At which biaxial strain in the (001) plane does the density of Zr2Ta3C5 (C2/m) reach 11.12 g/cm³, within 0.02 g/cm³? Calculations with PBEsol in VASP answer this. We can compute the crystal only at 0, +0.75, +1.5 and +2.25 %.

A first calculation at 0 % yields 11.25 g/cm³. So far the result is too high, and physics points the way: stretching a crystal usually lowers its density. The search therefore tries +0.75 % and obtains 11.13 g/cm³. The value falls inside the tolerance around the target, which ends the search after two runs.